For Pt2Si (I4/mmm), I searched for the biaxial strain in the (001) plane that gives an in-plane stress of 3.011 GPa within 0.300 GPa, using calculations with PBE in SIESTA 5.4.2. Runs were possible only at -1, -0.5, +0.5 and +1 %, so I had to choose from these values.

At +0.5 %, where I began, the value came out as 1.480 GPa. The value so far was too low. Since more stretching needs more tensile stress, I moved to +1 %, which gave 2.926 GPa. Since this lies within the tolerance, I took it as the final result and stopped.